Goal: which of 8 crystals of two elements has a minimum direct gap of 3.70 eV, within 0.09 eV? Minimum direct gap calculated one candidate at a time, with G0W0@r2SCAN in VASP. Relaxation was done separately, with r2SCAN. Candidates and their mean atomic mass, known in advance:

```
candidate        mean atomic mass (u)
GaSe (Pnnm)                     74.35
GaN (rock salt)                 41.87
ZnS (P6_3mc)                    48.72
ZnTe (wurtzite)                 96.49
MgO (rock salt)                 20.15
BP (wurtzite)                   20.89
HfO2 (Pnma)                     70.16
Ga2O3 (C2/m)                    37.49
```

We pick using a trend seen before in crystals of two elements. Those with a higher mean atomic mass mostly have a smaller minimum direct gap. The trend is not assumed beyond crystals of two elements.

Run 1 is Ga2O3. Its minimum direct gap comes out at 4.58 eV. Over target, so higher mean atomic mass next. Candidate ZnS, mean atomic mass 48.72 u. Result: 3.65 eV. This is the crystal we were looking for. The search ends.